For TaNbP2 (Pc), the aim is an in-plane stress of 10.05 GPa within 1.00 GPa. The biaxial strain in the (001) plane is varied, and each setting is calculated with SevenNet-l3i5 in SevenNet. We were able to run the calculations at -3, -1.5, +1.5 and +3 %, and at no other settings.

We begin at -3 %, which yields -11.07 GPa. Because more stretching needs more tensile stress, a result that is too low tells us which side of the range to try next. We therefore choose +1.5 % and obtain 5.46 GPa.

Drawing a straight line through the two most recent points gives roughly +2.7 % for the target. The closest setting we can use is +3 %, and it yields 10.54 GPa. The result is close enough to the target of 10.05 GPa, and the search stops after three runs.